The search runs over 15 crystals that contain tin. The target volume per atom is 10.73 Å³, within 0.09 Å³. One candidate at a time gets an LDA+U calculation in SIESTA 5.4.2.

The mean atomic mass is available for all candidates. Here are the values:

```
candidate,structure,mean atomic mass (u)
ZrMn2SnO6,R3,41.6
Ca3Ti2SnO9,Cmmm,31.9
SnO2,rutile,50.2
TiGeSn2O8,P-1,40.5
TiSiSn2O8,P-1,36.8
MnSnO4,Cmmm,39.6
GeSnO4,Cmmm,42.6
SrTiSnPbO6,Pmmm,55.7
Zr2TiSnO8,I-4m2,39.8
TiSnPb2O6,Amm2,67.7
Mg2TiSnO6,R3,31.1
Sr3Ti2SnO9,Cmmm,41.4
TiSnPb2O6,Fm-3m,67.7
Sr4TiSnO8,C2/m,46.1
Ba3Ti2SnO9,Cmmm,51.4
```

Among crystals that contain tin, earlier results link the two properties. A higher mean atomic mass mostly comes with a larger volume per atom. That guides the next choice.

The search begins with TiSnPb2O6 (Fm-3m). Its volume per atom is 12.65 Å³.

That is too high. So we want a crystal whose mean atomic mass is lower. We take Sr4TiSnO8, with a mean atomic mass of 46.1 u. It gives 13.86 Å³.

With Sr4TiSnO8, we got further from the target. The rule of thumb did not hold here. The mean atomic mass clearly is not the whole story. Since the value is too high, we turn to Mg2TiSnO6, with a lower mean atomic mass of 31.1 u. The result is 10.70 Å³.

That result falls inside the tolerance. The search ends here with this crystal, after three runs.